Here the question is which of 12 crystals of space group P2/m reaches a mean nearest-neighbour distance of 2.86 Å within 0.04 Å, answered by calculating one candidate at a time with r2SCAN in VASP. Below, the candidates are listed together with their mean atomic mass, which is known beforehand.

| candidate | mean atomic mass (u) |
|---|---|
| Mg4GeSnO8 | 29.75 |
| HfTiTa2N4 | 80.54 |
| InCdS2Cl | 65.36 |
| WTeO6 | 50.93 |
| HfTa2C3 | 96.07 |
| In3SbAs2 | 102.68 |
| GaCd4AgO6 | 60.27 |
| SnPbPBr | 109.20 |
| Ga5InN6 | 45.62 |
| AlWMo2 | 100.68 |
| Al5Cu2Ru3 | 56.52 |
| ZrHfTiRuN4 | 59.33 |

For crystals of space group P2/m, earlier results indicate that the mean nearest-neighbour distance is mostly larger where the mean atomic mass is higher. This relation was used to choose candidates.

The search opens with GaCd4AgO6, whose mean nearest-neighbour distance comes out at 2.21 Å. Below target. Next is SnPbPBr, chosen for its higher mean atomic mass (109.20 u), with the result 2.93 Å. A straight line through the last two results puts the target at a mean atomic mass of about 104.44 u. Of the remaining candidates, In3SbAs2 comes nearest (102.68 u) and gives 2.86 Å. Because this result lies within the tolerance, this crystal is the one sought, identified after three runs.